### Change in volume per atom of TiNbPb2O6 (P4/mmm) as a function of pressure

Task: find the pressure at which TiNbPb2O6 (P4/mmm) has a change in volume per atom of −9.1 %, give or take 0.3 %. Each run uses PBE in Quantum ESPRESSO. Only a fixed set of settings is allowed: 5, 10, 15 and 20 GPa.

At 5 GPa, the starting point, the value is −2.7 %.

The first setting was the outermost one available. Its value was too high. So the remaining choices all lie on one side. We try 15 GPa next and obtain −7.1 %.

On a straight line through the last two results, the target lies at about 19.5 GPa. At 20 GPa, the nearest available setting, we get −9.0 %.

At 20 GPa the result, −9.0 %, is on target. We stop here, after three runs.